At which biaxial strain in the (001) plane does the volume per atom of Si (diamond) reach 20.915 Å³, within 0.050 Å³? Calculations with PBE in GPAW 26.7.0 can answer this. Runs were possible at a fixed set of settings only. These were -1, 0, +1 and +2 %.

A first calculation at +2 % gives 21.029 Å³.

The search tries 0 % next and gets 20.519 Å³. The reason for this choice is simple. The value was too high, and stretching a crystal usually gives it more volume.

The target lies between the results at 0 % and +2 %. So we try +1 %, which lies in between. It gives 20.776 Å³.

Between +1 % and +2 % there are no other settings to try. Their results fall on either side of 20.915 Å³, but neither is close enough. The nearer one is +2 %, which gives 21.029 Å³. A straight line between the two results crosses the target at about +1.5 %.